Matching a target band gap within a set of crystals that contain indium

Our question is which of 11 crystals that contain indium has a band gap of 0.563 eV, allowing a tolerance of 0.100 eV. We calculate the band gap with mBJ in VASP, one candidate after another. Before these calculations, the crystal structures had already been relaxed with a different method, PBE. We already know the mean atomic mass for all candidates, and it is listed below.

```
candidate           mean atomic mass (u)
InAlN2 (R3m)                       42.45
GaInAs2 (P-4m2)                    83.60
Al2GaInN4 (Pm)                     36.82
Li2GaInO4 (C222_1)                 32.80
YInN2 (R-3m)                       57.94
AlIn5P6 (Pm)                       65.58
AlGaIn2Sb4 (Fmm2)                 101.67
AlGaInN3 (Cm)                      42.26
GaInO3 (I4/mcm)                    46.51
InTlBi2F8 (Cm)                     74.10
GaInSb2 (Pmn2_1)                  107.02
```

To choose among the candidates, we rely on earlier results for crystals that contain indium. In those, a higher mean atomic mass has mostly been accompanied by a smaller band gap.

1. We begin with Al2GaInN4, whose band gap comes out as 2.527 eV.
2. The result is too high. Following our rule, we turn to InTlBi2F8, which has a higher mean atomic mass of 74.10 u, and obtain 4.192 eV.
3. The result for InTlBi2F8 has moved away from the target, against our rule of thumb, which shows that the mean atomic mass is not all that matters. We continue the search from here. To bring the value down toward the target, we pick a crystal with a higher mean atomic mass, namely GaInSb2 with 107.02 u. It yields 0.167 eV.
4. From a linear estimate based on the last two results, the target lies at a mean atomic mass of about 103.78 u. Among those left, AlGaIn2Sb4 is nearest (101.67 u) and gives 0.542 eV.

With this result we have found the crystal we were after, and no further calculations are needed. In total, the search for 0.563 eV took four runs.